Tuning the mean nearest-neighbour distance of WTeSe (P-6m2) by biaxial strain in the (0001) plane

For WTeSe (P-6m2), the biaxial strain in the (0001) plane is varied until the mean nearest-neighbour distance comes to 2.6471 Å within 0.0009 Å. Method: PBE+D3(BJ), program: GPAW. Runs are possible only at the following settings: 0, +1, +2 and +3 %.

The first run is made at 0 %. Result: 2.6286 Å. The value so far is too low. Since stretching a crystal usually moves its atoms apart, the next setting was taken on the side this indicates: +2 %, which gave 2.6406 Å. The last two runs, joined by a straight line, put the target near +3.1 %. At +3 %, the nearest available setting, 2.6473 Å is obtained. This is within the tolerance, and the search ends.